We are looking among 12 crystals that contain zinc for one with an elastic constant C11 of 75 GPa, give or take 8 GPa. Candidates are calculated one by one with PBE in VASP 6.6.1.

We already have the mean nearest-neighbour distance of every candidate from earlier calculations. The table sums it up.

\begin{tabular}{lr}
\hline
candidate & mean nearest-neighbour distance (Å) \\
\hline
MgZnTe2 (P3m1) & 2.72 \\
ZnSiO3 (R32) & 1.85 \\
LiZnN (half-Heusler) & 2.13 \\
NaZnH3 (cubic perovskite) & 2.00 \\
MgZnSn2O6 (R3) & 2.06 \\
Zn3Cd2SeS4 (R3m) & 2.43 \\
ZnHg2Te2S (P3m1) & 2.68 \\
MgZn2SeS2 (I-4m2) & 2.41 \\
Mg2ZnCdO4 (P3m1) & 2.01 \\
ZnFeCo2 (P4/mmm) & 2.45 \\
ZnO (P6\_3mc) & 2.00 \\
MgZn4Te5 (R3m) & 2.69 \\
\hline
\end{tabular}

For crystals that contain zinc, earlier results point to a trend: as the mean nearest-neighbour distance goes up, the elastic constant C11 mostly goes down. So a larger mean nearest-neighbour distance suggests a lower elastic constant C11, and we pick accordingly. First up is Zn3Cd2SeS4, with an elastic constant C11 of 90 GPa. That is too high, so we move to a crystal with a larger mean nearest-neighbour distance: ZnFeCo2, at 2.45 Å. It gives 221 GPa. That went the wrong way. ZnFeCo2 does not follow the rule of thumb, which tells us mean nearest-neighbour distance is not all that counts. On with the search. Since the value is too high, we try MgZnTe2, which has a larger mean nearest-neighbour distance of 2.72 Å. Result: 60 GPa. Linear estimate from the last two results: a mean nearest-neighbour distance of about 2.69 Å. Among the candidates left, MgZn4Te5 is closest (2.69 Å) and gives 71 GPa. That matches the target of 75 GPa, and the search ends with this crystal.